**A screen of crystals that contain arsenic by minimum direct gap**

Which of 10 crystals that contain arsenic has a minimum direct gap of 1.17 eV, within 0.03 eV? The minimum direct gap was calculated for one candidate at a time with HSE06@PBE in GPAW. The geometries were taken from an earlier relaxation performed with r2SCAN. For every candidate, the mean atomic mass is known beforehand and given below.

```json
[
  {"candidate": "AlGa4As4P", "structure": "Imm2", "mean atomic mass (u)": 63.65},
  {"candidate": "Al3In2As4P", "structure": "Cm", "mean atomic mass (u)": 64.12},
  {"candidate": "Ta2SbAsO8", "structure": "P1", "mean atomic mass (u)": 57.21},
  {"candidate": "MgSnAs2", "structure": "I-42d", "mean atomic mass (u)": 73.21},
  {"candidate": "AlGa7As8", "structure": "Pm", "mean atomic mass (u)": 69.65},
  {"candidate": "AlAs", "structure": "Pa-3", "mean atomic mass (u)": 50.95},
  {"candidate": "SrZn2As2", "structure": "P-3m1", "mean atomic mass (u)": 73.64},
  {"candidate": "GaBSbAs", "structure": "R3m", "mean atomic mass (u)": 69.30},
  {"candidate": "GaAs", "structure": "R-3m", "mean atomic mass (u)": 72.32},
  {"candidate": "AlGaIn2As4", "structure": "Cm", "mean atomic mass (u)": 78.25}
]
```

For crystals that contain arsenic, earlier results indicate that the minimum direct gap is mostly smaller where the mean atomic mass is higher. The choice of candidates follows this tendency.

A first calculation on AlGa7As8 yields 1.32 eV. To lower the result, a candidate with a higher mean atomic mass is needed. GaAs, at 72.32 u, gives 1.15 eV. The result falls within the tolerance, so this crystal is the one that was looked for, and the search ends after two runs.